# Tuning the mean nearest-neighbour distance of Ge3N4 (I-43d) by strain along [110] under uniaxial stress

Ge3N4 (I-43d), mean nearest-neighbour distance. Want 1.8738 Å, within 0.0005 Å. Will scan strain along [110] under uniaxial stress. MACE-MPA-0 calculations in MACE. We can compute at -2.4, -1.2, 0, +1.2 and +2.4 % and at no other settings.

Initial setting 0 %. Got 1.8723 Å.

Value too low at this point. Stretching a crystal usually moves its atoms apart, so we try +2.4 % next. The run gives 1.8747 Å.

A line through the last two points hits the target near +1.5 %. Closest option is +1.2 %. Got 1.8735 Å.

This meets the target of 1.8738 Å. Done after three runs.